Which of the crystals that contain scandium has the wanted band gap

The target is a band gap of 2.376 eV, within 0.090 eV. There are 10 crystals that contain scandium to choose from. Each is calculated in turn with PBE in VASP. The formation energy of every candidate is known from earlier calculations. We list them below.

| candidate | formation energy (eV/atom) |
|---|---|
| YSc6GaN8 (C2/m) | -1.60 |
| KBa6Sc (P-6m2) | 0.23 |
| Sc4AlGaN6 (Pmmm) | -1.40 |
| Y2ScAlO6 (Cm) | -3.29 |
| Sc2MnSiN4 (P-6m2) | -0.75 |
| YScInN3 (Cmcm) | -1.06 |
| ScMn3Fe3Sn6 (P6mm) | -0.11 |
| ScGaInN3 (P-3m1) | -0.50 |
| Sc2AlIn2N5 (R3m) | -0.79 |
| ScNb2AlPb4O12 (Amm2) | -2.24 |

Among crystals that contain scandium, a higher formation energy mostly goes with a smaller band gap. This follows from earlier results and guides the search.

1. The first candidate is KBa6Sc. Its band gap comes out at 0.000 eV.
2. The value falls short of the target. YSc6GaN8, whose formation energy is lower at -1.60 eV/atom, is calculated next. It gives 0.315 eV.
3. Since the value is too low, we move to a lower formation energy. The candidate is Y2ScAlO6 (-3.29 eV/atom), which gives 3.821 eV.
4. By a linear estimate, the target needs a formation energy of about -2.59 eV/atom. Among the remaining crystals, ScNb2AlPb4O12 is closest at -2.24 eV/atom. Its result is 2.373 eV.

This crystal is the one we looked for. The search ends here.